# Screening of crystals that contain selenium for a set effective electron mass

Which of 11 crystals that contain selenium has an effective electron mass of 0.57 mₑ, within 0.01 mₑ? The effective electron mass is calculated with EV93 in VASP, one candidate at a time. The crystal structures had been relaxed with r2SCAN before these calculations. From earlier calculations, the minimum direct gap is known for every candidate:

| candidate | structure | minimum direct gap (eV) |
|---|---|---|
| Zn2CdHgSe4 | R3m | 0.7 |
| MgCd4Te3Se2 | R3m | 0.9 |
| Cd4HgTe3Se2 | R3m | 0.5 |
| Sr2Cu2SeSF2 | P4mm | 1.9 |
| CdHg2SeS2 | Cmc2_1 | 0.5 |
| MgAl2Se4 | I-42m | 2.8 |
| Al2GeSe | I-42d | 1.8 |
| MgGa2Se4 | I-42m | 1.8 |
| Mg2CdSeS2 | Cmc2_1 | 3.1 |
| Li2GeSe3 | Imm2 | 1.1 |
| Sr2Li2SeSF2 | P4mm | 3.9 |

The choice is guided by earlier results for crystals that contain selenium: those with a larger minimum direct gap mostly have a larger effective electron mass.

MgAl2Se4 is the first candidate. Its effective electron mass is 0.24 mₑ. Sr2Li2SeSF2 follows, as its minimum direct gap of 3.9 eV is larger and the last result was too low. The result is 0.57 mₑ. With the target of 0.57 mₑ met within the tolerance, this crystal is the one that was looked for.